Calculations with PBEsol in VASP 6.6.1 are used to find at which biaxial strain in the (100) plane the strain normal to the plane of TiNbN2 (P4/mmm) comes to 1.645 %, within 0.100 %. Calculations can be done at -2, -1, +1 and +2 % only.

The search begins at −1 %, which gives 0.747 %.

The last result is too low, and a crystal that is stretched in a plane usually gets thinner across it. The next setting is −2 %. It yields 1.633 %. The result meets the target of 1.645 % within the tolerance. The search ends after two runs.